We have 11 crystals of space group R3. We want one whose band gap is 3.489 eV, give or take 0.200 eV. The band gap comes from PBEsol calculations in FLEUR MaX-R8.1, one crystal after another. These calculations start from structures relaxed with LDA.

Known in advance: the mean atomic mass of each candidate. Here it is:

| candidate | mean atomic mass (u) |
|---|---|
| ScIn3O6 | 48.54 |
| Sc2AlInO6 | 32.77 |
| Ni3PtSi4 | 60.44 |
| YScAl2O6 | 28.38 |
| MnCr3Si4 | 40.41 |
| GaIn2BiO6 | 60.43 |
| Ni4Si3Ge | 48.96 |
| ScAl2GaO6 | 26.46 |
| YAl3O6 | 26.58 |
| Fe3RuC4 | 39.58 |
| ScGaIn2O6 | 44.03 |

Earlier results for crystals of space group R3 show that a higher mean atomic mass mostly goes with a smaller band gap. This guides the choice. For YAl3O6, the first candidate, the band gap is 5.188 eV. The result is above the target. Next: a crystal with a higher mean atomic mass, namely Fe3RuC4 (39.58 u). Result: 0.220 eV. From a straight line through the two most recent points, a mean atomic mass of about 31.03 u is expected to meet the target. Among those left, Sc2AlInO6 (32.77 u) is nearest, and its result is 3.731 eV. Result: no match. By the search rule and the data so far, the mean atomic mass should lie between 32.77 u and 39.58 u. The remaining candidates all fall outside this range. Closest result: Sc2AlInO6, with 3.731 eV.